Locating a crystal with a specified transverse speed of sound among crystals of space group I4mm that contain nitrogen

The question was which of 10 crystals of space group I4mm that contain nitrogen had a transverse speed of sound of 4.5 km/s, within 0.1 km/s. The transverse speed of sound was calculated for one candidate at a time with PET-OMAD-S in UPET.

Before the search, the mean nearest-neighbour distance of every candidate was available from earlier work, and these values were tabulated as follows.

```
candidate   mean nearest-neighbour distance (Å)
Ti2NbCN2                                  2.098
Zr2NbCN2                                  2.226
ScAlGaN3                                  2.029
Zr2VCN2                                   2.123
YScInN3                                   2.257
Zr3Hf3WN7                                 2.214
Hf2NbC2N                                  2.243
Ti2VCN2                                   2.051
Hf2TiNb2N5                                2.161
Hf2NbCN2                                  2.215
```

Earlier results for crystals of space group I4mm that contain nitrogen showed that those with a larger mean nearest-neighbour distance mostly had a lower transverse speed of sound, and this guided the choice of candidates. The first candidate was Zr3Hf3WN7, whose transverse speed of sound came out as 3.3 km/s. As the result lay below the target, Ti2NbCN2 was taken next for its smaller mean nearest-neighbour distance of 2.098 Å, and it gave 5.1 km/s. A linear estimate from the last two results put the target near a mean nearest-neighbour distance of 2.137 Å. The closest remaining candidate was Zr2VCN2 (2.123 Å), which gave 4.5 km/s. It was thus the crystal the search had aimed at, and no further candidates were examined.